Sr2SnO4 (I4/mmm): reaching a target minimum direct gap by varying the biaxial strain in the (100) plane

Which biaxial strain in the (100) plane gives Sr2SnO4 (I4/mmm) a minimum direct gap of 2.89 eV? A result within 0.03 eV counts as a hit. Runs are made with PBE in CP2K 2026.2. Settings in between cannot be run. The allowed settings are -2.4, -1.2, 0, +1.2 and +2.4 %.

The first setting tried is -1.2 %. It yields 2.72 eV. The value is too low. To find the direction, we try +1.2 %. This gives 2.41 eV. A linear estimate from the last two runs points to about -2.5 %. We take the nearest setting, -2.4 %. The result is 2.87 eV. This value is close enough to the target. No further runs are needed.

The table below lists all runs described above, in the order in which they were made.

| strain (%) | minimum direct gap (eV) |
|---|---|
| -1.2 | 2.72 |
| 1.2 | 2.41 |
| -2.4 | 2.87 |